The aim is to find the pressure at which the density of NiCu4Ag2 (I4mm) reaches 10.086 g/cm³, to within 0.040 g/cm³. The density is calculated with PBEsol in VASP. Calculations are available only at the following settings: 0, 4, 8, 12 and 16 GPa.

Starting at 0 GPa, the result is 9.855 g/cm³.

It is known that pressure raises the density. With the current value too low, the next run therefore uses 4 GPa and returns 10.100 g/cm³.

The result agrees with the target of 10.086 g/cm³ within the tolerance, so the search stops here.